This search covers 12 crystals of space group P31c. It seeks a formation energy of -1.88 eV/atom (tolerance 0.03 eV/atom) and calculates it with PBE+U in VASP 6.6.1 for one candidate at a time.

The mean atomic mass of each candidate is already known:

| candidate | mean atomic mass (u) |
|---|---|
| MnBi3O6 | 77.79 |
| Mg2V3O8 | 25.34 |
| Mn3Cu2BiO8 | 44.92 |
| RbFeSnO4 | 46.29 |
| Li2Mn3SbO8 | 30.60 |
| CsNiSiO4 | 40.53 |
| Li2V3ZnO8 | 25.72 |
| NiBi3O6 | 78.16 |
| KFeGeO4 | 33.08 |
| V3MnCu2O8 | 33.06 |
| Li2V3NiO8 | 25.24 |
| V3MnAg2O8 | 39.39 |

Earlier results show a pattern for crystals of space group P31c. Those with a higher mean atomic mass mostly also have a higher formation energy, which guides the next pick. For RbFeSnO4, the first candidate, the result is -1.84 eV/atom. Too high, so next is Mn3Cu2BiO8, with its lower mean atomic mass (44.92 u). It comes out at -1.58 eV/atom. The rule of thumb fails for Mn3Cu2BiO8, whose result moved off target. Since mean atomic mass is not all that counts, more candidates follow. With the result too high, a lower mean atomic mass was called for, and Li2Mn3SbO8 (30.60 u) came next, giving -2.12 eV/atom. The last two results, on a straight line, call for a mean atomic mass near 36.96 u. V3MnAg2O8 comes closest with 39.39 u and gives -1.87 eV/atom. This is the crystal the search was for, and no further candidate is checked.